This search examines 12 crystals of three elements for a minimum direct gap of 5.4 eV, with a tolerance of 0.2 eV. Each candidate is calculated individually with PBE+D3(BJ), using Quantum ESPRESSO.

Earlier calculations provide the volume per atom for every candidate, as given in the following table.

<table>
<tr><th>candidate</th><th>structure</th><th>volume per atom (Å³)</th></tr>
<tr><td>Sn3Se4S2</td><td>R3</td><td>24.486</td></tr>
<tr><td>ZnPb2I6</td><td>P3m1</td><td>37.593</td></tr>
<tr><td>AlHO2</td><td>Cmc2_1</td><td>7.991</td></tr>
<tr><td>GaAl3As4</td><td>P-43m</td><td>22.818</td></tr>
<tr><td>Mg4H2O5</td><td>P-3m1</td><td>8.610</td></tr>
<tr><td>Si4PbC7</td><td>P-6</td><td>13.413</td></tr>
<tr><td>Si3GeO8</td><td>Cmmm</td><td>8.310</td></tr>
<tr><td>AuBiCl4</td><td>C2/m</td><td>28.838</td></tr>
<tr><td>ZnCd3Se4</td><td>I-42m</td><td>23.396</td></tr>
<tr><td>AlGaO3</td><td>R3m</td><td>10.395</td></tr>
<tr><td>Bi4TeSe5</td><td>C2/m</td><td>28.986</td></tr>
<tr><td>MgCdS2</td><td>P3m1</td><td>23.620</td></tr>
</table>

Since earlier results for crystals of three elements show a smaller minimum direct gap mostly where the volume per atom is larger, the candidates are chosen with this in view. The first calculation, for Si4PbC7, gives 0.2 eV. As the result falls short of the target, the next candidate should have a smaller volume per atom. AlHO2, at 7.991 Å³, is chosen and yields 5.5 eV. It is thus the crystal that was sought, and the search ends here.